## Tuning the mean nearest-neighbour distance of Si13Ge3 (Cm) by strain along [100] under uniaxial stress

At which strain along [100] under uniaxial stress does the mean nearest-neighbour distance of Si13Ge3 (Cm) come to 2.414 Å, to within 0.002 Å? This question is addressed through GFN1-xTB calculations carried out in tblite. It should be noted that results can be obtained only at -2, -1, 0, +1 and +2 %.

The initial run was made at 0 % and produced 2.427 Å. Because stretching a crystal usually moves its atoms apart, a value that is too high indicates which side of the range to pursue. The run at −1 % was chosen on that basis and yields 2.420 Å. A linear estimate from the last two results places the target at about −1.9 %. The run was made at −2 %, the closest setting available, and yielded 2.411 Å. The available settings do not permit a result within the tolerance. The results for −2 % and −1 %, which are adjacent, bracket the target of 2.414 Å without either falling inside the tolerance. The setting −2 % comes nearest, with 2.411 Å, and linear interpolation gives an estimate of about −1.7 % for the target.

The runs described above are listed below in the order in which they were carried out.

```
strain (%),mean nearest-neighbour distance (Å)
0,2.427
-1,2.420
-2,2.411
```